Here is how I looked for the strain along [100] under uniaxial stress that brings the mean nearest-neighbour distance of ZrHf2TiO8 (Pmm2) to 2.003 Å, within 0.002 Å. All runs used PET-OMAD-S in UPET 0.3.1. The setup allows runs at -1.5, 0, +1.5 and +3 %, but not at any other setting.

At +3 %, the first result was 2.014 Å. With the current value too high, and given that stretching a crystal usually moves its atoms apart, the sensible next step was +1.5 %. It produced 2.011 Å.

The last two runs, joined by a straight line, point to roughly −2.5 %. I used −1.5 %, the closest available, and it gave 2.000 Å. A straight line through the last two runs reaches the target at about −0.7 %. The nearest setting available is 0 %, which gave 2.008 Å. Neither of the adjacent settings −1.5 % and 0 % gets within the tolerance, although 2.003 Å lies between what they give. The best of them is −1.5 %, with 2.000 Å. By linear interpolation the target would be reached at about −0.9 %, which is not one of the available settings.